**Finding the biaxial strain in the (001) plane that gives Y4Al4SiGe3 (Amm2) the wanted volume per atom**

Goal: find the biaxial strain in the (001) plane at which Y4Al4SiGe3 (Amm2) has a volume per atom of 19.4 Å³, give or take 0.1 Å³. Method: LDA in CP2K 2026.2. The runs are limited to the following settings: 0, +1, +2 and +3 %.

Run 1 at 0 % comes out at 19.0 Å³. Stretching a crystal usually gives it more volume. Given that the value is too low, +1 % is the sensible next setting, and it gives 19.3 Å³. That meets the target of 19.4 Å³ within the tolerance. The search is finished.